The aim is to find which of 12 crystals of three elements has a minimum direct gap of 4.949 eV to within 0.200 eV. Candidates are taken one at a time and calculated with AM05 in Quantum ESPRESSO. The crystal structures had been relaxed with LDA before these calculations. Below are the candidates together with their known mean atomic mass.

```json
[
  {"candidate": "Na3PS4", "structure": "P-42_1c", "mean atomic mass (u)": 29},
  {"candidate": "Zn5HgS6", "structure": "P3m1", "mean atomic mass (u)": 60},
  {"candidate": "AgInTe2", "structure": "I-42d", "mean atomic mass (u)": 119},
  {"candidate": "Zn5HgSe6", "structure": "P3m1", "mean atomic mass (u)": 83},
  {"candidate": "MgMoN2", "structure": "P6_3/mmc", "mean atomic mass (u)": 37},
  {"candidate": "B6Sb5P", "structure": "P3m1", "mean atomic mass (u)": 59},
  {"candidate": "B6Sb5As", "structure": "P3m1", "mean atomic mass (u)": 62},
  {"candidate": "NaIO4", "structure": "I4_1/a", "mean atomic mass (u)": 36},
  {"candidate": "HfSi2O6", "structure": "C222", "mean atomic mass (u)": 37},
  {"candidate": "Lu2MgO4", "structure": "I4/mmm", "mean atomic mass (u)": 63},
  {"candidate": "Zn5HgTe6", "structure": "P3m1", "mean atomic mass (u)": 108},
  {"candidate": "Si2GeO6", "structure": "C222", "mean atomic mass (u)": 25}
]
```

In crystals of three elements, as earlier results show, the minimum direct gap mostly decreases as the mean atomic mass becomes higher. This served as our guide in the search.

The first candidate is NaIO4, and its minimum direct gap comes out as 1.985 eV. To bring the value up, we take Si2GeO6, which has a lower mean atomic mass (25 u). This gives 4.894 eV. This is the crystal we were looking for, so the search ends here.